Adjusting pressure to reach a chosen volume per atom in Zr3Al3C5 (P6_3/mmc)

For Zr3Al3C5 (P6_3/mmc), I searched for the pressure that brings the volume per atom to 11.78 Å³ ± 0.02 Å³. All runs used PBEsol in VASP. I can only run calculations at the following settings: 0, 1.5, 3, 4.5 and 6 GPa.

Starting point: 6 GPa, result 11.70 Å³. At this point the result is too low. I know that pressure lowers the volume per atom, so the next setting to try is 3 GPa. It gave 11.86 Å³. The linear estimate from the two latest runs is 4.5 GPa. Taking the nearest setting, 4.5 GPa, I obtained 11.78 Å³. The result lies within the tolerance of the target, so no further runs are needed.